How share of Zn replaced by Mg controls the lattice parameter c of Zn2TeSe (I-42d)

Calculations in VASP with PBEsol are used here. They should find the share of Zn replaced by Mg at which Zn2TeSe (I-42d) reaches a lattice parameter c of 12.1407 Å, within 0.0300 Å. For this search, the available settings are 0, 25, 50, 75 and 100 %. Values in between cannot be calculated.

At 50 %, the first run gives 11.9347 Å. Too low, then. With one run, the direction is not yet clear. We try 0 % next and get 11.6920 Å.

Next comes a linear estimate. The last two runs point to about 92 %. At 100 %, the closest setting, the result is 12.3244 Å. The linear estimate from the last two runs is 71 %. Nearest to that is 75 %, which gives 12.1589 Å. Close enough. The target of 12.1407 Å is reached, and the search ends after four runs.

For reference, every run is listed below in sequence.

```
share replaced (%)    c (Å)
50                  11.9347
0                   11.6920
100                 12.3244
75                  12.1589
```